## Which of the crystals of three elements comes closest to a target mean nearest-neighbour distance

Which of these 10 crystals of three elements has a mean nearest-neighbour distance of 3.21 Å, give or take 0.04 Å? One candidate at a time, PBEsol calculations in the unnamed plane-wave code answer that. For all candidates, the mean atomic mass is known beforehand:

| candidate | structure | mean atomic mass (u) |
|---|---|---|
| InPb4Te5 | I4/mmm | 158.16 |
| Nb6AlGa | Pm-3 | 81.77 |
| NiAu2Sn | P4/mmm | 142.84 |
| NiSiGe | P4/nmm | 53.14 |
| TaNbSb2 | Cm | 129.34 |
| CdBi2O6 | Pmn2_1 | 69.60 |
| Al5GaN6 | P31m | 24.06 |
| SiGe2Sn | Pm | 73.01 |
| VWO5 | I4mm | 44.97 |
| Ag3PSe4 | Pmn2_1 | 83.81 |

For crystals of three elements, earlier results suggest that a higher mean atomic mass usually comes with a larger mean nearest-neighbour distance, so the choice follows that trend.

The first candidate is NiSiGe, and its mean nearest-neighbour distance comes out as 2.38 Å.

To bring the value up, NiAu2Sn is next, as its mean atomic mass is higher (142.84 u). The result is 2.81 Å.

The value falls short, so the choice falls on InPb4Te5, which has a higher mean atomic mass of 158.16 u. It gives 3.18 Å.

This crystal matches 3.21 Å within tolerance, which ends the search.